# Finding the pressure at which HfTiN2 (P4/mmm) reaches the wanted density

We look for the pressure at which HfTiN2 (P4/mmm) has a density of 9.99 g/cm³, within 0.01 g/cm³. All runs use PET-OMat-S in UPET. At present, runs can be done only at 0, 2, 4 and 6 GPa.

The first run, at 0 GPa, gives 9.80 g/cm³. It is known that pressure raises the density. With the value too low, the next setting is 4 GPa, and it gives 9.95 g/cm³. A straight line through the last two results meets the target at about 5.1 GPa, so we run at the nearest available setting, 6 GPa, and get 10.02 g/cm³. Neither 4 GPa nor 6 GPa, adjacent among the available settings, comes within tolerance of the target, although 9.99 g/cm³ lies between their results. The nearer one is 6 GPa (10.02 g/cm³). Interpolating linearly, the target would be reached at about 5.1 GPa.